This section describes a search among 11 crystals that contain tin for an elastic constant C12 of 12.8 GPa, within a tolerance of 3.0 GPa. Each candidate was calculated in turn with optB88-vdW as implemented in CP2K.

From earlier calculations, the mean nearest-neighbour distance of each candidate is known. We list these values here.

```
candidate	structure	mean nearest-neighbour distance (Å)
Cs2SnI6	Fm-3m	3.2191
HfSnSe4	P-3m1	2.7255
HfSnS4	P-3m1	2.5867
PtSnS4	P-3m1	2.5218
SnPbTeS	P4/mmm	3.1421
ReSnS4	P-6m2	2.5311
LuPd2Sn	Heusler	2.9233
MgSnO3	cubic perovskite	2.1836
SnIBr	P3m1	3.1267
TiPdSn	half-Heusler	2.7031
GeSn2Te2Se	P-3m1	3.0787
```

In earlier results for crystals that contain tin, the mean nearest-neighbour distance and the elastic constant C12 mostly move in opposite directions, so that a larger mean nearest-neighbour distance goes with a lower elastic constant C12. We use this to pick candidates.

The first candidate is SnPbTeS, whose elastic constant C12 comes out as 41.9 GPa.

Too high a value calls for a larger mean nearest-neighbour distance. The next candidate is Cs2SnI6, at 3.2191 Å, and it gives 11.3 GPa.

This crystal is the one we were looking for, and the search ends here.